Target: a band gap of 1.569 eV, within 0.080 eV, among 9 crystals of space group Cm. Candidates were calculated one by one with PBE in CP2K 2026.2. Relaxation of the structures had been done with PBEsol ahead of these runs. The mean atomic mass is already known for each candidate:

\begin{tabular}{lr}
\hline
candidate & mean atomic mass (u) \\
\hline
TaVCdO6 & 48.92 \\
Hg2SeS & 128.05 \\
Si4Ge5Sn & 59.42 \\
K4AgAuP2 & 65.40 \\
GeB12C2 & 15.09 \\
Cd5HgTe3Se3 & 115.20 \\
MnCdTeSe & 93.48 \\
TiSiC2 & 24.99 \\
Al2Ga3InAs4P2 & 61.63 \\
\hline
\end{tabular}

Earlier results for crystals of space group Cm suggest that the band gap is mostly smaller where the mean atomic mass is higher, and the search uses this as a guide.

For Si4Ge5Sn, the first candidate, the band gap is 0.347 eV. The result is below the target, so we moved to GeB12C2, whose mean atomic mass is lower at 15.09 u. It gives 2.305 eV. From the last two runs, a linear estimate points to a mean atomic mass of about 31.75 u. TiSiC2, with 24.99 u, is closest among the rest and yields 0.859 eV. No crystal was found. On the evidence gathered and the rule steering the search, the mean atomic mass ought to lie between 15.09 u and 24.99 u, and no untried candidate has a mean atomic mass in that range. The best result was TiSiC2's, at 0.859 eV.